# Which of the crystals that contain cadmium has the target minimum direct gap?

Among 14 crystals that contain cadmium, we want one whose minimum direct gap comes to 0.54 eV, within 0.10 eV. Calculations run one candidate at a time with TPSS in VASP. All calculations start from structures relaxed with PBE. The table below lists the mean atomic mass of each candidate, which is already known.

```json
[
  {"candidate": "Zn3CdTe4", "structure": "Amm2", "mean atomic mass (u)": 102.4},
  {"candidate": "Zn2Cd3TeSe4", "structure": "Cm", "mean atomic mass (u)": 91.1},
  {"candidate": "Zn3CdTe4", "structure": "R3m", "mean atomic mass (u)": 102.4},
  {"candidate": "MgCd2MoO6", "structure": "I4/m", "mean atomic mass (u)": 44.1},
  {"candidate": "CdPb2As2", "structure": "Cmc2_1", "mean atomic mass (u)": 135.3},
  {"candidate": "MgCdSn2O6", "structure": "R3", "mean atomic mass (u)": 47.0},
  {"candidate": "Cd3Pb2TeSe4", "structure": "Cm", "mean atomic mass (u)": 119.5},
  {"candidate": "Cs2CdFeC6N6", "structure": "Fm-3m", "mean atomic mass (u)": 36.9},
  {"candidate": "Cd5TeSe4", "structure": "I-4m2", "mean atomic mass (u)": 100.6},
  {"candidate": "Cd4SeS3", "structure": "P3m1", "mean atomic mass (u)": 78.1},
  {"candidate": "CsCdBr3", "structure": "P6_3/mmc", "mean atomic mass (u)": 97.0},
  {"candidate": "CsCdIF2", "structure": "Pmmm", "mean atomic mass (u)": 82.0},
  {"candidate": "Cd2SeS", "structure": "P-4m2", "mean atomic mass (u)": 84.0},
  {"candidate": "MgCdW2O8", "structure": "P2", "mean atomic mass (u)": 52.7}
]
```

For crystals that contain cadmium, earlier calculations suggest that the mean atomic mass and the minimum direct gap tend to move in opposite directions: a higher mean atomic mass mostly means a smaller minimum direct gap. That guides which candidate to try.

We start with Zn3CdTe4 (Amm2), which gives a minimum direct gap of 1.03 eV. The value lies above the target, and Cd3Pb2TeSe4, whose mean atomic mass of 119.5 u is higher, is tried next. The result is 1.32 eV. The step to Cd3Pb2TeSe4 went against expectations and away from the target. The mean atomic mass alone does not decide the outcome, and we continue from here. Being too high, this points towards a higher mean atomic mass. The candidate CdPb2As2, with a mean atomic mass of 135.3 u, gives 0.58 eV. This is the crystal we were looking for, so the search stops here.